## Tuning the lattice parameter a of LaC2 (I4/mmm) by pressure

At which pressure does the lattice parameter a of LaC2 (I4/mmm) reach 3.832 Å, within 0.005 Å? r2SCAN+D4 calculations in VASP 6.6.1 answer this. Calculations are limited to the settings 0, 2, 4, 6 and 8 GPa.

Starting point: 0 GPa, giving 3.937 Å. The current result is too high. Because pressure usually shortens the lattice parameters, the step goes to 4 GPa. It gives 3.878 Å. The linear estimate from the last two runs is about 7.1 GPa, so the next run is at 8 GPa, the closest available setting: 3.829 Å. That meets the target 3.832 Å within the tolerance. Search complete after three runs.